**Pressure as a handle on the volume per atom of ReMoS4 (P-3m1)**

In this exercise, the pressure is varied until the volume per atom of ReMoS4 (P-3m1) lies within 0.1 Å³ of 17.0 Å³. The volume per atom is calculated with PBE+D3(BJ) in GPAW. For this exercise, the available settings are limited to 0, 2, 4 and 6 GPa.

Starting at 6 GPa, the result is 15.6 Å³. So far the result is too low, and it is known that pressure lowers the volume per atom. The search therefore continues with 4 GPa and obtains 16.0 Å³. Next, a linear estimate from the last two runs gives about −1.0 GPa, so the run is made at 0 GPa. It gives 17.0 Å³. Since this is within the tolerance, no further runs are needed. In total the search took three runs.